Strain along [001] under uniaxial stress as a control parameter for the band gap of ZrTiO4 (I-4m2)

For ZrTiO4 (I-4m2), the strain along [001] under uniaxial stress is varied until the band gap comes within 0.010 eV of 2.198 eV, with each setting calculated in VASP 6.6.1 at the PBE level. The available settings are limited to -3, -1.5, 0, +1.5 and +3 %, and no runs are possible at other values.

The search is started at +1.5 %, where 2.246 eV is found. The value obtained so far lies above the target. To determine the direction in which to proceed, a run at +3 % is added, and 2.297 eV is obtained. A linear estimate places the target at about +0.1 %. Since 0 % is the nearest setting available, the next run is made there, with a result of 2.194 eV. Since 2.194 eV, obtained at 0 %, is within the accepted tolerance, 0 % is taken as the result of the search.

The runs described in this section are collected below in the sequence in which they were made.

```
strain (%)  band gap (eV)
1.5                 2.246
3                   2.297
0                   2.194
```